Among 11 crystals of two elements, we searched for one with a Young's modulus of 18 GPa, within 1 GPa, calculating one candidate at a time with UPET 0.3.1 at the PET-OMat-S+D3(BJ) level. The following table collects the volumes per atom of the candidates, which are known from earlier calculations.

```
candidate     structure  volume per atom (Å³)
VCl2          CdI2 type                20.847
Mg3Sb2            P-3m1                25.255
AlSe             P6_3mc                24.562
Bi3Sb5              R3m                32.126
GeO2           P4_12_12                14.589
K2S        antifluorite                32.955
CdTe           wurtzite                34.714
InTe                R3m                35.228
K2Se       antifluorite                36.841
Na2S       antifluorite                22.256
MgS            wurtzite                22.234
```

For crystals of two elements, earlier results indicate that the Young's modulus is mostly lower where the volume per atom is larger. We use this to guide the choice.

1. For the first candidate, CdTe, the calculation gives 33 GPa.
2. Being too high, this led us to a candidate with a larger volume per atom, namely K2Se (36.841 Å³), for which the calculation gives 18 GPa.

This crystal is therefore the one that was looked for, and the search ends after two runs.